**Required pressure for a target volume per atom in TiW2MoSe8 (Pmm2)**

We need the pressure that brings the volume per atom of TiW2MoSe8 (Pmm2) to 20.65 Å³, within 0.04 Å³. Runs are made with rev-vdW-DF2 in CP2K. Results can be obtained only for 0, 0.5, 1 and 1.5 GPa.

Start at 0.5 GPa. Result: 21.01 Å³. The value so far is too high. Since pressure lowers the volume per atom, the next setting is 1.5 GPa. It gives 20.57 Å³. Bracket: 0.5 GPa to 1.5 GPa. Next setting inside the bracket: 1 GPa. Result: 20.77 Å³. No available setting hits the target. 20.65 Å³ lies between the results of the adjacent settings 1 GPa and 1.5 GPa, and both are outside the tolerance. The nearer one is 1.5 GPa, at 20.57 Å³. A linear estimate places the target at about 1.30 GPa.